The question is which of 12 crystals of three elements reaches an elastic constant C11 of 130.26 GPa, with a tolerance of 7.00 GPa. PBE calculations in VASP test one candidate at a time. The table lists the volume per atom for each candidate, taken from earlier calculations.

```json
[
  {"candidate": "Al3Ni2Rh (P4/mmm)", "volume per atom (Å³)": 12.609},
  {"candidate": "ZrAlCu2 (Heusler)", "volume per atom (Å³)": 15.275},
  {"candidate": "TiAl2Pt (Heusler)", "volume per atom (Å³)": 15.189},
  {"candidate": "Be4CdSe5 (I-4m2)", "volume per atom (Å³)": 19.490},
  {"candidate": "ZnCd3Se4 (P-43m)", "volume per atom (Å³)": 28.208},
  {"candidate": "TiAl2Ag (P4/mmm)", "volume per atom (Å³)": 16.259},
  {"candidate": "Mg6TeSe5 (P3m1)", "volume per atom (Å³)": 28.058},
  {"candidate": "Al3NiCu2 (P-3m1)", "volume per atom (Å³)": 12.851},
  {"candidate": "LiBiTe2 (R-3m)", "volume per atom (Å³)": 29.976},
  {"candidate": "Ga2HgSe4 (I-4)", "volume per atom (Å³)": 27.167},
  {"candidate": "MgCuSb (half-Heusler)", "volume per atom (Å³)": 20.361},
  {"candidate": "MgFeCo2 (Heusler)", "volume per atom (Å³)": 12.261}
]
```

Earlier results for crystals of three elements link volume per atom and elastic constant C11: where the volume per atom is larger, the elastic constant C11 is mostly lower. This rule guides the search.

The search starts with TiAl2Ag, which gives 174.76 GPa. Since the value is too high, MgCuSb follows, with its larger volume per atom of 20.361 Å³. The result is 102.75 GPa. A straight line through the last two results puts the target at a volume per atom of about 18.794 Å³. Of those left, Be4CdSe5 comes nearest (19.490 Å³), and it gives 126.37 GPa. This crystal meets the target within the tolerance, which ends the search.